# Si3Ge3N8 (R3): setting the minimum direct gap by biaxial strain in the (0001) plane

Calculations with PBEsol, run in Quantum ESPRESSO 7.5, are used to find the biaxial strain in the (0001) plane at which Si3Ge3N8 (R3) has a minimum direct gap of 3.24 eV to within 0.03 eV. No settings other than -1.5, -0.75, 0, +0.75 and +1.5 % are available for calculation.

Starting at 0 % gives 3.11 eV.

Too low, but a single run cannot show which way to go. A second run at -0.75 % gives 3.22 eV. The result is close enough to the target, and no further runs are needed.